The aim is to find the biaxial strain in the (001) plane at which Bi4Sb2Te9 (C2/m) has a mean nearest-neighbour distance of 3.0887 Å (within 0.0020 Å), using PET-OMat-S+D3(BJ) calculations carried out with UPET. Runs are restricted to 0, +1.5, +3 and +4.5 %.

At +1.5 %, the initial value is 3.0756 Å. Given that stretching a crystal usually moves its atoms apart, and that the value so far is too low, the next setting is +3 %. It gives 3.0877 Å. The result meets the target of 3.0887 Å within the tolerance, which ends the search.